Using VASP and HSE06, a series of runs was performed on BaZrN2 (P4/nmm) to locate the strain along [001] under uniaxial stress at which its band gap equals 2.078 eV within 0.006 eV. Calculations are available only at -1.5, 0, +1.5 and +3 %.

Starting at +3 %, the calculation returns 2.189 eV. The value from the first run, taken at an end of the range, was too high. Since the search cannot go further in that direction, it proceeds to +1.5 %, where the value is 2.149 eV. A linear estimate from the last two results places the target near -1.2 %, so the next run is made at -1.5 %, yielding 2.075 eV. The result is within the tolerance, so no further runs are needed. The search required three runs in total.